This search covers 13 crystals that contain phosphorus, and the aim is a Young's modulus of 77.3 GPa within 4.0 GPa. Candidates are calculated one by one with SevenNet-l3i5 in SevenNet.

From earlier calculations, the formation energies of the candidates are as follows.

<table>
<tr><th>candidate</th><th>formation energy (eV/atom)</th></tr>
<tr><td>Al2AsP (R-3m)</td><td>−0.2832</td></tr>
<tr><td>MnFe3Co4P4 (Pm)</td><td>−0.5892</td></tr>
<tr><td>AlIn5P6 (Cm)</td><td>−0.2971</td></tr>
<tr><td>Sr3Si2P4 (C2/c)</td><td>−0.8939</td></tr>
<tr><td>Mg2ZnSi2GeP6 (Cm)</td><td>−0.2351</td></tr>
<tr><td>Al2AsP (R3m)</td><td>−0.5722</td></tr>
<tr><td>Rb2Cd8As5P (Pm)</td><td>−0.2460</td></tr>
<tr><td>Sb2AsPO10 (C2)</td><td>−1.4828</td></tr>
<tr><td>Al4Sb2AsP (R3m)</td><td>−0.3190</td></tr>
<tr><td>Al2SbP (P-4m2)</td><td>−0.3410</td></tr>
<tr><td>In2TlP3 (P3m1)</td><td>−0.0760</td></tr>
<tr><td>ZnGeSbP (I2_12_12_1)</td><td>−0.0680</td></tr>
<tr><td>TaNb3As2P2 (Pmm2)</td><td>−0.7976</td></tr>
</table>

Earlier results for crystals that contain phosphorus show that those with a higher formation energy mostly have a lower Young's modulus, and this guides the choice.

A first calculation, for Al2AsP (R-3m), yields a Young's modulus of 100.7 GPa. The value lies above the target, so the search turns to a higher formation energy and takes In2TlP3, at −0.0760 eV/atom. This gives 78.6 GPa. Thus the crystal being looked for is found after two runs.